Goal: find the strain along [11-20] under uniaxial stress at which Al7Co4Cu3 (P3m1) has a volume per atom of 13.09 Å³ within 0.01 Å³, using MACE-MPA-0 calculations in MACE 0.3.16. At settings other than -1.6, -0.8, 0, +0.8 and +1.6 %, no runs can be done.

A first calculation at -1.6 % returns 12.93 Å³.

Next is -0.8 %, chosen because stretching a crystal usually gives it more volume and the value so far is too low. It gives 12.97 Å³.

Drawing a straight line through the last two points puts the target near +1.60 %, so +1.6 % comes next and gives 13.09 Å³.

The target of 13.09 Å³ is met within the tolerance, and the search is complete after three runs.